**Which of the crystals of space group R3m has the wanted elastic constant C13**

Out of 11 crystals of space group R3m, I wanted one whose elastic constant C13 came to 97.81 GPa within 3.00 GPa. I ran PBE calculations in SIESTA, one candidate after another.

For each candidate, the formation energy from earlier calculations is shown in the table.

```
candidate  formation energy (eV/atom)
ScZnInO4                      -2.1572
Li2Ag                         -0.1070
KNbS3                         -1.1621
InAlSb2                       -0.1442
HgZnTe2                       -0.2909
Zn4CdSe4S                     -0.6748
Al2AsP                        -0.5655
ZnCuO2                        -0.9963
MgZnSe2                       -0.9690
HgCdTe2                       -0.3209
TiSiC2                        -0.1228
```

In earlier results for crystals of space group R3m, the elastic constant C13 was mostly lower when the formation energy was higher, which I used to pick the next candidate. The first candidate was HgZnTe2, and its elastic constant C13 came out as 26.32 GPa. Too low, so I moved to a lower formation energy and tried KNbS3, whose formation energy is -1.1621 eV/atom. The result was 26.51 GPa. Since the value was too low, I went for ScZnInO4, with a lower formation energy of -2.1572 eV/atom. It came out at 97.63 GPa. That matched the target of 97.81 GPa within the tolerance, which made this crystal the answer.